Using mBJ in VASP, we calculate the band gap of 13 crystals that contain magnesium one by one until a value of 3.6 eV, within 0.2 eV, is found. The atomic positions and cell shapes had already been relaxed with PBEsol before the present calculations. The table below gives the mean atomic mass of each candidate, which is known beforehand.

| candidate | structure | mean atomic mass (u) |
|---|---|---|
| Mg2CdSnO4 | I4mm | 43 |
| MgSiN2 | Pna2_1 | 20 |
| MgCdSn2As4 | I-4 | 84 |
| KNaMgF4 | I4mm | 23 |
| Na2MgGeO4 | C2/m | 26 |
| Mg3Cd5O8 | P3m1 | 48 |
| MgCu2SiTe4 | I-4 | 86 |
| Mg2TiSiO6 | R3 | 22 |
| MgTiO3 | R-3 | 24 |
| Mg2HfTiO6 | P4/mmm | 37 |
| Mg3ZnS3O | Amm2 | 31 |
| MgZn3Hg2S6 | Cm | 68 |
| MgZnO2 | Pmc2_1 | 30 |

To guide the choice, we rely on earlier results for crystals that contain magnesium: in these, a higher mean atomic mass is mostly found together with a smaller band gap.

Starting with MgZn3Hg2S6, we obtain a band gap of 2.1 eV.

We are below the target, so a crystal with a lower mean atomic mass comes next. For Mg3Cd5O8, with 48 u, the value is 1.6 eV.

Contrary to the rule of thumb, Mg3Cd5O8 takes us further from the target. The mean atomic mass evidently does not decide the matter alone, and we continue. To raise the value, the next candidate is MgZnO2, with a lower mean atomic mass, namely 30 u. Its result is 3.9 eV.

A linear estimate based on the last two points places the target at a mean atomic mass of roughly 32 u. We therefore calculate Mg3ZnS3O, whose mean atomic mass of 31 u is closest, and obtain 3.7 eV.

With this value inside the tolerance, the search is complete after four runs, and this crystal is the one sought.